**Dependence of the lattice parameter c of Ca4InBi (P4mm) on share of Ca replaced by Sr**

At which share of Ca replaced by Sr does the lattice parameter c of Ca4InBi (P4mm) come to 8.9434 Å, within 0.0200 Å? The question is addressed by calculations with PET-OMat-S, carried out in UPET. Because the runs were restricted to 0, 37.5, 50, 87.5 and 100 %, intermediate settings are not considered here.

For the first run, at 50 %, the value obtained is 8.7594 Å. Too low a value after one run leaves the direction open, so 100 % is tried next and gives 9.0359 Å. From a straight line through the latest two points, the target is expected at about 83 %. The next run therefore uses 87.5 %, the closest available setting, and yields 8.9507 Å. This lies within the tolerance, and the search ends.